# Searching among crystals of space group Pmm2 that contain sulfur for a crystal with a set band gap

The task is to find, among 10 crystals of space group Pmm2 that contain sulfur, one with a band gap of 2.005 eV to within 0.040 eV. I run PBE0@PBE in GPAW 26.7.0 for one candidate after another. Before these calculations, I relaxed the crystal structures with PBEsol. For every candidate, the mean atomic mass is known in advance and given below.

\begin{tabular}{lr}
\hline
candidate & mean atomic mass (u) \\
\hline
Zn4TeSe2S & 72.4 \\
MgCdSeS & 61.9 \\
Cd4TeSe2S & 95.9 \\
ZrHfSO3 & 58.3 \\
LaNbPb2S3O3 & 79.0 \\
Zn6Te2SeS3 & 68.6 \\
Mg4Te2SeS & 57.9 \\
MgCdTeS & 74.1 \\
TaNbS5 & 62.0 \\
Mg4TeSe2S & 51.9 \\
\hline
\end{tabular}

Earlier results for crystals of space group Pmm2 that contain sulfur show that those with a higher mean atomic mass mostly have a smaller value of band gap. I use this to choose the next candidate.

First I calculate TaNbS5 and get 2.210 eV. Above the target. A crystal with a higher mean atomic mass comes next, Zn6Te2SeS3 with 68.6 u, giving 2.841 eV. With Zn6Te2SeS3 the result went the wrong way, which shows that the mean atomic mass is not the only factor. I carry on. Being above the target, this result points to a higher mean atomic mass. Cd4TeSe2S, with 95.9 u, was therefore calculated next and gives 2.033 eV. That matches the target of 2.005 eV within the tolerance, and I stop after three runs.